Goal: find among 9 crystals that contain aluminium one with a density of 5.95 g/cm³ within 0.20 g/cm³. Candidates are calculated one after another using r2SCAN-L in VASP. Each candidate's mean atomic mass is known in advance:

```
candidate,mean atomic mass (u)
TiAlCu6 (Pmm2),57.0
AlSb (NiAs type),74.4
AlP (WC type),29.0
Al5Ag (C2/m),40.5
Ti3AlCu2 (P4/mmm),49.6
Al5Ni (C2/m),32.3
Zn2AlAgS4 (I-42m),49.2
TaAlN (P4/nmm),74.0
Al5W (R32),53.1
```

For crystals that contain aluminium, earlier results link mean atomic mass and density. A higher mean atomic mass mostly means a higher density. The next candidate is chosen on that basis.

Starting candidate: Ti3AlCu2, with 5.57 g/cm³.

The result is below the target. TiAlCu6 has a higher mean atomic mass (57.0 u) and is tried next. It gives 7.56 g/cm³.

That is too high. Next comes a crystal with a lower mean atomic mass: Al5W, at 53.1 u. It gives 5.88 g/cm³.

The target was 5.95 g/cm³. This crystal meets it. No further candidates are needed.